## Finding the share of Si replaced by Pb that gives SiGe (zinc blende) a set density

We sought the share of Si replaced by Pb at which the density of SiGe (zinc blende) reached 6.778 g/cm³ to within 0.200 g/cm³, using PET-OMAD-S calculations in UPET. The available runs covered 0, 25, 50, 75 and 100 % and no other settings.

The search began at 25 %, with a result of 5.159 g/cm³. Too low, with no direction known from one run: the next run was at 50 % and gave 6.091 g/cm³.

Following a straight line through the previous two runs to about 68 %, we ran at the nearest setting, 75 %, and obtained 6.812 g/cm³. That result lay close enough to the target of 6.778 g/cm³, so no further runs were made.